Search over the pressure for a target mean nearest-neighbour distance in NiAu3 (Cu3Au type)

At which pressure does NiAu3 (Cu3Au type) attain a mean nearest-neighbour distance of 2.805 Å (tolerance 0.002 Å)? This is addressed with EAM calculations performed in LAMMPS. Calculations are available only at the following settings: 0, 2, 4, 6 and 8 GPa.

At 2 GPa, the initial calculation yields 2.793 Å. The result so far is too low. Given that pressure usually brings the atoms closer together, 0 GPa is chosen next and yields 2.804 Å. This agrees with the target within the tolerance. The search ends after two runs.